The aim is to find the biaxial strain in the (0001) plane at which YAlO3 (R-3c) has a minimum direct gap of 5.028 eV (within 0.010 eV), using PBE calculations carried out with FLEUR. Prior to computing the properties, each structure was relaxed with PBEsol. Only the settings 0, +0.5, +1 and +1.5 % were accessible in the calculations.

A value of 5.164 eV is obtained in the first run, at 0 %.

At the outermost setting the value already exceeded the target, which leaves settings on one side only. Of these, +1 % is run next, with a result of 5.032 eV.

The result meets the target of 5.028 eV within the tolerance, which ends the search.